**Adjusting strain along [11-20] under uniaxial stress to reach a set uniaxial stress for Ba2PCl (R-3m)**

The strain along [11-20] under uniaxial stress is sought at which Ba2PCl (R-3m) has a uniaxial stress of -0.7 GPa (tolerance 0.1 GPa). Runs are done with revPBE+D3(BJ) in CP2K 2026.2. No settings other than -1.6, -0.8, +0.8 and +1.6 % can be run.

A first run at -0.8 % gives a value of -0.3 GPa. The result so far is too high, and more stretching needs more tensile stress. On that basis the search continues with -1.6 %, which returns -0.7 GPa. This agrees with the target within tolerance, which ends the search.